Among 11 crystals that contain arsenic, one with a formation energy of -0.1592 eV/atom, within 0.0090 eV/atom, was sought by calculating candidates in sequence with SIESTA and BLYP+D3(BJ). The search draws on the known mean atomic mass of each candidate, given in this table.

<table>
<tr><th>candidate</th><th>structure</th><th>mean atomic mass (u)</th></tr>
<tr><td>AlGa3TlAs5</td><td>R3m</td><td>81.51</td></tr>
<tr><td>In6SbAs4P</td><td>Cm</td><td>95.11</td></tr>
<tr><td>AlInBiAs</td><td>Pmm2</td><td>106.43</td></tr>
<tr><td>Mg3As2</td><td>P-3m1</td><td>44.55</td></tr>
<tr><td>In3SbAs2</td><td>Cmc2_1</td><td>102.68</td></tr>
<tr><td>Al2In6SbAsP6</td><td>Cm</td><td>70.34</td></tr>
<tr><td>In3As2P</td><td>Cmc2_1</td><td>87.55</td></tr>
<tr><td>AlIn3AsP3</td><td>Aem2</td><td>67.41</td></tr>
<tr><td>AlInSbAs</td><td>Pmm2</td><td>84.62</td></tr>
<tr><td>Al2In2BiSbAs2</td><td>Pmm2</td><td>95.52</td></tr>
<tr><td>BeSnAs2</td><td>R3m</td><td>69.39</td></tr>
</table>

Among crystals that contain arsenic, a higher mean atomic mass has mostly gone with a higher formation energy in earlier results. This guided the choice of candidates. A first calculation for AlInSbAs gave -0.2567 eV/atom. With the result too low, a higher mean atomic mass was called for, and In6SbAs4P (95.11 u) came next, giving -0.1871 eV/atom. From the last two results, a linear estimate pointed to a mean atomic mass of about 99.32 u. Among the remaining candidates, In3SbAs2 was closest, with 102.68 u, and its result was -0.1634 eV/atom. Its value matches the target of -0.1592 eV/atom within the tolerance, so this is the crystal I was looking for.